I looked for the biaxial strain in the (11-20) plane at which Al2Ga2InN5 (R3m) has a density of 5.243 g/cm³, allowing 0.009 g/cm³ either way, and used PET-OMat-S in UPET for every run. The settings are limited to -2.4, -1.6, -0.8 and 0 %, so any run has to use one of them.

The first run, at 0 %, gave 5.183 g/cm³. At this point the result was too low. It is known that stretching a crystal usually lowers its density, and that told me which side to search on. The next setting was -1.6 %, with a result of 5.305 g/cm³. A straight line through the last two runs reaches the target at about -0.79 %. The nearest setting available is -0.8 %, and it gave 5.245 g/cm³. Since this lies within the tolerance, no further runs were needed. The search took three runs in total.